Setting the density of B3AsPN (Cm) by pressure

For B3AsPN (Cm), we look for the pressure that brings the density to 4.262 g/cm³, to within 0.010 g/cm³, using GFN1-xTB calculations in tblite. Runs can be done only at 0, 2.5, 5 and 10 GPa, and at no other settings.

The first run, at 2.5 GPa, gives 4.121 g/cm³. So far the result is too low, and pressure raises the density. That points to 10 GPa, and the run there gives 4.263 g/cm³. This result is within tolerance, and the search is done. Interpolated between the runs, the precise target of 4.262 g/cm³ corresponds to about 9.95 GPa.